# Mn6GeSnC2 (P4/mmm): biaxial strain in the (001) plane required for a given volume per atom

For Mn6GeSnC2 (P4/mmm), the biaxial strain in the (001) plane giving a volume per atom of 11.07 Å³, to within 0.04 Å³, was sought through a series of calculations with PET-OMat-S in UPET 0.3.1. The available settings were limited to -4.5, -3, -1.5 and 0 %, and no runs were made at other values.

A first calculation at 0 % yielded 11.43 Å³. The result up to this point was too high. Because stretching a crystal usually gives it more volume, the setting was changed to −1.5 %. This gave 11.17 Å³.

The result had moved toward the target without reaching it, so −3 %, further in the same direction, was tried next and gave 10.95 Å³. −3 % and −1.5 % were neighbouring settings, and the target of 11.07 Å³ lay between their results, but neither result was within the tolerance. The closer one came from −1.5 %, with 11.17 Å³. A straight line between the two results reached 11.07 Å³ at about −2.2 %.